The target here is a minimum direct gap of 2.27 eV for Al3As2P (Imm2), accepted within 0.01 eV. Runs at different values of the pressure are calculated with mBJ in VASP until one meets it. The calculations start from structures that were relaxed earlier with PBE. Calculations are possible at 0, 1.5, 3 and 6 GPa. Settings in between these values are not covered.

Starting at 0 GPa, the calculation returns 2.34 eV. The first run used the setting at one end of the available range, and its result was too high. Only settings on one side of it remain, so the next run uses 3 GPa, which gives 2.27 eV. The search is complete after two runs, because this value is within the tolerance.